Question: which of 12 films with (100) faces has a maximum atomic spin moment of 1.22 μB, within 0.10 μB? We calculate the maximum atomic spin moment one candidate at a time, using WC in SIESTA. The geometries come from an earlier relaxation with PBEsol. Earlier calculations cover the density of states near the Fermi level of each candidate. The values are collected in this table.

| candidate | crystal structure | film | DOS within 0.2 eV of the Fermi level (states/eV per atom) |
|---|---|---|---|
| FeCoNi(100) | I4mm | 6.1 Å | 0.983 |
| Fe3NiP2(100) | Pmn2_1 | 7.0 Å | 0.815 |
| FeCo2Ni(100) | I-4m2 | 3.5 Å | 1.294 |
| Co2C(100) | Pnnm | 10.8 Å | 0.940 |
| Mn2Fe2Co(100) | C2/m | 11.5 Å | 1.183 |
| RbZrFeAs2(100) | I-4m2 | 8.4 Å | 0.547 |
| LaMnRuSi2(100) | I-4m2 | 6.1 Å | 0.615 |
| MnFeNi(100) | I4mm | 3.6 Å | 1.173 |
| TiVO4(100) | P-42_1m | 4.6 Å | 0.358 |
| MnGaNi2(100) | I4/mmm | 5.6 Å | 0.654 |
| HfVO4(100) | P-42_1m | 4.7 Å | 0.454 |
| Mn2As(100) | P4/nmm | 8.9 Å | 0.745 |

We pick candidates using earlier results for films with (100) faces. In that group, densities of states near the Fermi level and maximum atomic spin moments mostly rise together. The search begins with MnGaNi2(100), which gives 4.13 μB. The result is above the target. The next candidate should have a lower density of states near the Fermi level. We take TiVO4(100), whose density of states near the Fermi level is 0.358 states/eV per atom, and get 0.85 μB. Drawing a straight line through the last two results gives a density of states near the Fermi level of about 0.391 states/eV per atom. We pick HfVO4(100), whose density of states near the Fermi level of 0.454 states/eV per atom is closest. It gives 0.94 μB. Since the value is too low, we look for a higher density of states near the Fermi level. RbZrFeAs2(100) has 0.547 states/eV per atom. It gives 2.64 μB. Status: finished, no crystal found. From the results and the search rule, the wanted crystal would need a density of states near the Fermi level from 0.454 states/eV per atom to 0.547 states/eV per atom. No remaining candidate has a density of states near the Fermi level in that span. The closest value was the one for HfVO4(100), at 0.94 μB.